A target minimum direct gap among crystals of space group R3m

Which crystal, of 8 crystals of space group R3m, reaches a minimum direct gap of 1.76 eV, within 0.02 eV? Candidates are calculated singly with optB88-vdW in Quantum ESPRESSO. The structures used here are PBE relaxations. For every candidate the mean atomic mass is known in advance:

```
candidate,mean atomic mass (u)
Zn2SeS,60
Mg4CdSe5,60
LaSc2In2N5,53
Mg4CdTe5,85
AlInP2,51
YSc2In2N5,48
Cd2SeS,84
Mg4CdS5,37
```

In earlier results for crystals of space group R3m, mean atomic mass and minimum direct gap mostly move in opposite directions. A candidate with a higher mean atomic mass is therefore expected to have a smaller minimum direct gap.

For LaSc2In2N5, the first candidate, the minimum direct gap comes out as 1.31 eV.

Below the target. Mg4CdS5 has a lower mean atomic mass, 37 u, and gives 2.18 eV.

A straight line through the last two results puts the target at a mean atomic mass of about 45 u. YSc2In2N5 comes nearest among those left, at 48 u, and gives 1.77 eV.

This crystal meets the target of 1.76 eV, and the search ends after three runs.